**Biaxial strain in the (11-20) plane and the density of Ti3SiC2 (P6_3/mmc)**

The runs below seek the biaxial strain in the (11-20) plane at which Ti3SiC2 (P6_3/mmc) has a density of 4.40 g/cm³, within 0.01 g/cm³. All of them were carried out with PET-MAD-S 1.6 in UPET. The settings available for runs are -0.75, 0, +0.75 and +1.5 %, and each run uses exactly one of them.

The search begins at 0 %, where the result is 4.48 g/cm³. The result up to here was too high. Given that stretching a crystal usually lowers its density, the appropriate next setting was +0.75 %, and it gave 4.44 g/cm³. Drawing a straight line through the two most recent results puts the target at about +1.50 %. The closest setting that can be used is +1.5 %, which gives 4.39 g/cm³. As this lies within the tolerance of the target, the search ended at this point.